Searching among crystals that contain indium for a crystal with a chosen elastic constant C12

This workflow searches 17 crystals that contain indium for one whose elastic constant C12 equals 52.2 GPa to within 6.0 GPa, calculating candidates one after another with SevenNet-l3i5 in SevenNet 0.13.0. Each candidate's volume per atom has been calculated before, and the table below summarizes these results.

```
candidate,volume per atom (Å³)
Zr6In2Ni (P-62m),21.8
AlGa4InAs6 (P3m1),24.8
GaInN2 (P3m1),13.9
Hf3InN4 (Pm-3m),12.1
MgGaInO4 (R3m),12.1
ZnIn2GeO6 (R-3),11.6
AlInO3 (R-3c),10.3
Ga5InAs6 (P31m),24.7
Al2InAs3 (P3m1),25.6
InC (rock salt),14.2
AlGa3In2As6 (P3m1),25.7
AlInO3 (R3c),10.6
InFeO3 (R3c),11.8
AlInSbN (R3m),22.3
YGaIn2N4 (I-4),15.4
Sc2InN3 (I4/mmm),12.0
YScIn2N4 (I4/mmm),13.2
```

Since, among crystals that contain indium, the elastic constant C12 has mostly been lower where the volume per atom is larger, the workflow takes this into account when choosing the next candidate.

For AlInO3 (R3c), the first crystal calculated, the elastic constant C12 is 144.8 GPa. With the last result too high, AlInSbN is chosen next for its larger volume per atom of 22.3 Å³. Its calculation gives 51.2 GPa. Since the result lies within the tolerance around the target of 52.2 GPa, this crystal is the one sought, and the search is complete.